# Adjusting pressure to reach a set density for Al2Cu5Pt (R-3m)

Objective: a density of 9.56 g/cm³ ± 0.02 g/cm³ for Al2Cu5Pt (R-3m), reached by adjusting the pressure. Method: PET-OMAD-S, run in UPET 0.3.1. Runs can only be made at the following settings: 0, 2, 4 and 6 GPa.

Starting at 0 GPa, the result is 9.44 g/cm³.

The result so far is too low, and pressure raises the density. On that basis the search continues with 4 GPa, which returns 9.67 g/cm³.

A straight line through the last two runs reaches the target at about 2.1 GPa. The nearest available setting, 2 GPa, gives 9.56 g/cm³.

That meets the target of 9.56 g/cm³ within the set tolerance, so no further runs are needed.